### Finding the pressure that gives ZrSe2 (CdI2 type) the wanted density

At which pressure does the density of ZrSe2 (CdI2 type) reach 5.407 g/cm³, within 0.020 g/cm³? To answer this, we ran r2SCAN+rVV10 calculations in VASP 6.6.1. The available runs cover 0, 0.5, 1 and 2 GPa, and nothing in between or beyond.

A first calculation at 0 GPa comes out at 5.368 g/cm³. The value so far is too low. Since pressure raises the density, the next setting to try is 0.5 GPa, which gives 5.455 g/cm³. The search ends without a match. The target of 5.407 g/cm³ falls between the results for 0 GPa and 0.5 GPa, two neighbouring settings, and neither comes close enough. The nearest is 0 GPa at 5.368 g/cm³, and a linear estimate puts the target at about 0.22 GPa.